The transverse speed of sound of 11 crystals that contain arsenic is calculated one candidate at a time, with MACE-MPA-0+D3(BJ) in MACE, until one reaches 3.29 km/s within 0.05 km/s.

For each candidate, the volume per atom from earlier calculations is:

| candidate | structure | volume per atom (Å³) |
|---|---|---|
| GaInAsN | Cm | 19.98 |
| Y4As2Se3 | P-6m2 | 27.04 |
| In5Sb2AsP2 | R3m | 29.81 |
| Al3AsP2O12 | C2 | 13.29 |
| AlGa3In2Sb2As4 | Cm | 26.58 |
| Ca3Ag3As2P | P-62m | 20.29 |
| In8As5P3 | P2 | 27.57 |
| MgSiAs2O8 | Amm2 | 11.52 |
| Al3In2As4P | Imm2 | 24.34 |
| Be2SiGeAs4 | I-4 | 19.12 |
| Ga2SbAs | Pmc2_1 | 25.70 |

Among crystals that contain arsenic, those with a larger volume per atom have mostly had a lower transverse speed of sound in earlier results, and the search uses this.

1. The first candidate is In8As5P3, with a transverse speed of sound of 2.12 km/s.
2. The result lies below the target, so Al3AsP2O12 is tried next, as its volume per atom is smaller (13.29 Å³). It gives 3.26 km/s.

This is within the tolerance, and the search stops at this crystal after two runs.